With PBE in GPAW, the effective electron mass of 11 crystals of four elements is calculated in turn to find one within 0.01 mₑ of 0.09 mₑ. The crystal structures come from an earlier relaxation with r2SCAN. Earlier calculations supply the following values of band gap:

| candidate | band gap (eV) |
|---|---|
| Sc3Zn2InO8 (R-3m) | 2.95 |
| Zn12Te10SeS (P1) | 1.19 |
| MgZn2CdO4 (Pm) | 0.83 |
| AlGaSbP (I-4m2) | 0.40 |
| Cs2NaYF6 (Fm-3m) | 7.25 |
| Ba2ZrPbO6 (Fm-3m) | 2.33 |
| Ba2YInSe5 (Cmc2_1) | 1.21 |
| SrZrAl2O6 (P4/mmm) | 1.76 |
| Na3LiZn2S4 (Imm2) | 1.54 |
| Ba2TiSnO6 (P4/mmm) | 2.49 |
| Zn2Ga3InO8 (R-3m) | 2.05 |

Earlier results for crystals of four elements show that those with a larger band gap mostly have a larger effective electron mass. This guides the choice.

1. The first candidate is Ba2ZrPbO6, with an effective electron mass of 0.38 mₑ.
2. This is more than the target, which points toward a smaller band gap. AlGaSbP, with 0.40 eV, gives 0.09 mₑ.

The search therefore ends here with the crystal sought.